The question here is which of 15 carbon-doped crystals that contain germanium has a substitution energy of 1.79 eV, to within 0.08 eV. I calculated the substitution energy of the candidates one after another with PET-OMat-S, using UPET 0.3.1.

From earlier calculations, I compiled the change in volume per atom of all candidates, as listed below.

```
candidate	crystal structure	defect	change in volume (%)
ZrSi2Ge3N8	R-3m	C-doped, cell of 28 atoms	0.77
Si4Ge5Pb	I-4m2	C-doped, cell of 50 atoms	-2.85
SiGe	P2/m	C-doped, cell of 24 atoms	-5.49
Si2GeN4	P2_1/m	C-doped, cell of 28 atoms	1.23
SiGe2Sn	P3m1	C-doped, cell of 36 atoms	-3.44
GeSn2N4	Pm	C-doped, cell of 28 atoms	-1.60
Ge	diamond	C-doped, cell of 32 atoms	-3.96
SiGe7	Amm2	C-doped, cell of 32 atoms	-4.03
Hf3Ge3N8	R3	C-doped, cell of 28 atoms	1.10
Si3Ge4Sn	Amm2	C-doped, cell of 32 atoms	-4.20
GeS	R3m	C-doped, −3% biaxial strain in the (0001) plane, cell of 32 atoms	-0.18
Si2Ge	Cm	C-doped, cell of 36 atoms	-3.84
Ge3N4	Fd-3m	C-doped, cell of 28 atoms	1.02
Pd2SiGe	Pmc2_1	C-doped, cell of 32 atoms	-1.26
Si2Ge3Sn	Imm2	C-doped, +2.4% biaxial strain in the (001) plane, cell of 30 atoms	-2.70
```

For carbon-doped crystals that contain germanium, previous results indicate that the substitution energy is mostly higher when the change in volume per atom is larger. This guided my selection. I began with C-doped SiGe7 and found a substitution energy of 2.22 eV. The value exceeds the target. I therefore chose a candidate with a smaller change in volume per atom, namely C-doped SiGe (-5.49 %), and obtained 1.80 eV. This agrees with 1.79 eV within the tolerance, so no further candidates needed to be examined.